Tuning the volume per atom of NaCl (rock salt) by share of Cl replaced by F

Goal: find the share of Cl replaced by F at which the volume per atom of NaCl (rock salt) equals 12.89 Å³ to within 0.50 Å³. Method: PBE calculations in VASP. Runs can be done at 0, 25, 50, 75 and 100 %, and at no other setting.

The first setting tried is 0 %, which gives 23.07 Å³. The result of the first run, made at the edge of the range of settings, was above the target. This leaves settings on one side only. Of these, 50 % is run next, with the result 18.73 Å³. The direction was right, but the step was too small. A run at 100 %, further in the same direction, gives 12.95 Å³. This result is within the tolerance, and the search ends after three runs.